Volume per atom of CdTe (rock salt) as a function of isotropic strain

Which isotropic strain gives CdTe (rock salt) a volume per atom of 29.9 Å³ within 0.1 Å³? Calculations with PBE+D3(BJ) in the unnamed plane-wave code answer this. No settings other than 0, +0.82, +2.67, +3.04, +4.18 and +4.98 % can be run.

A first calculation at 0 % returns 27.3 Å³. The current value is too low. It is known that a stretched lattice has more volume per atom. Accordingly, +0.82 % comes next and yields 28.0 Å³. A linear estimate from the last two points gives about +3.05 %. The closest setting available, +3.04 %, gives 29.9 Å³. The tolerance is met, and the search concludes.